ScP (rock salt): lattice parameter a against share of Sc replaced by Zr

We search for the share of Sc replaced by Zr that brings the lattice parameter a of ScP (rock salt) to 5.3168 Å. The tolerance is 0.0006 Å. All runs use PET-MAD-S 1.6 in UPET 0.3.1. We can run at 0, 6.25, 12.5 and 25 %. No other settings are possible.

First run: at 0 %, the value is 5.3251 Å. The first run sat at the edge of the available settings. Its value came out too high. All remaining candidates lie on one side, and 12.5 % is next. It yields 5.3170 Å. The run at 12.5 % gives 5.3170 Å, which meets the target of 5.3168 Å. The search took two runs.